Suppose we need a crystal with a density of 6.2 g/cm³, within 0.2 g/cm³, and we have 12 crystals that contain oxygen to choose from. The density is calculated with PET-OMat-S in UPET, one candidate at a time.

For each candidate the mean atomic mass is known in advance, as the following table shows.

```
candidate                  mean atomic mass (u)
Al2O3 (Pna2_1)                            20.39
Li12Mn4SO11 (Amm2)                        18.25
Zr3HfO8 (C222)                            48.35
Li3AlNi3O8 (R-3m)                         23.46
Nb3VO8 (Cmmm)                             38.14
Sc2FeCoO6 (R3)                            30.07
AgNbO3 (cubic perovskite)                 49.75
Zr2HfO6 (I4/mmm)                          50.77
TiO2 (P3_221)                             26.62
Ba2MnCrO6 (P-3m1)                         47.76
CrInFeO4 (R3m)                            40.95
ZrHf2GeO8 (R3m)                           54.07
```

We can let earlier results guide the search. Among crystals that contain oxygen, those with a higher mean atomic mass have mostly also shown a higher density.

A first calculation for CrInFeO4 gives 5.4 g/cm³.

This is too low, so we next try a crystal with a higher mean atomic mass: Ba2MnCrO6, whose mean atomic mass is 47.76 u. It gives 5.5 g/cm³.

Since the result is too low, the next candidate should have a higher mean atomic mass. ZrHf2GeO8, at 54.07 u, gives 8.5 g/cm³.

From a linear estimate based on the last two results, the target lies at a mean atomic mass of about 49.23 u. Among those left, AgNbO3 is nearest (49.75 u) and gives 6.3 g/cm³.

Since this result falls within the tolerance, we have found the crystal that matches 6.2 g/cm³, after four runs.